# Screening crystals that contain tin for a target transverse speed of sound

The search covers 10 crystals that contain tin, and ends when a candidate with a transverse speed of sound of 3.57 km/s, within 0.06 km/s, is found. Each PBEsol calculation is done in Quantum ESPRESSO.

The mean atomic mass of each candidate is already known and is listed below.

\begin{tabular}{lrr}
\hline
candidate & structure & mean atomic mass (u) \\
\hline
LaSn3 & Cu3Au type & 124 \\
GeSn5C6 & P31m & 62 \\
SnO2 & rutile & 50 \\
PbSnS2 & R-3m & 98 \\
TaIrSn & half-Heusler & 164 \\
CuRh2Sn & Heusler & 97 \\
SiSnC2 & P3m1 & 43 \\
ZrNiSn & half-Heusler & 90 \\
Si2GeSn & P-4m2 & 62 \\
SiSn3O8 & Immm & 43 \\
\hline
\end{tabular}

Earlier results for crystals that contain tin show that those with a higher mean atomic mass mostly have a lower transverse speed of sound, which guides the choice of candidate.

1. First, SiSnC2 is calculated: 4.63 km/s.
2. The result exceeds the target, so a crystal with a higher mean atomic mass is needed. CuRh2Sn, with 97 u, gives 2.54 km/s.
3. This is too low, so a crystal with a lower mean atomic mass is tried next: SnO2, whose mean atomic mass is 50 u. It gives 3.57 km/s.

The search is complete after three runs, as this is the crystal sought.